We look for the biaxial strain in the (001) plane at which Mo4SeS7 (Pm) has a band gap of 0.754 eV. A result within 0.008 eV of this counts as a match. All runs use PBE+D3(BJ) in GPAW 26.7.0. It helps to know from the start that runs are possible only at -4.5, -3, -1.5 and 0 % and at no setting in between.

As a starting point we choose 0 %, and the calculation gives 0.730 eV. With -3 %, the next run gives 0.824 eV. We chose this setting because the first run, made at one end of the range, gave a value that was too low, which leaves only the settings on one side.

Since the target is between what we found at -3 % and at 0 %, we next run at -1.5 %, which sits between these settings. The result is 0.768 eV. The search ends without a matching setting. The target of 0.754 eV lies between the results for -1.5 % and 0 %, which are neighbouring settings, but neither result is within the tolerance. The closer of the two is -1.5 %, with 0.768 eV. A straight line between the two results would reach the target at about -0.9 %.

Here is a summary of each run in this example, in the same order as they were carried out.

| strain (%) | band gap (eV) |
|---|---|
| 0 | 0.730 |
| -3 | 0.824 |
| -1.5 | 0.768 |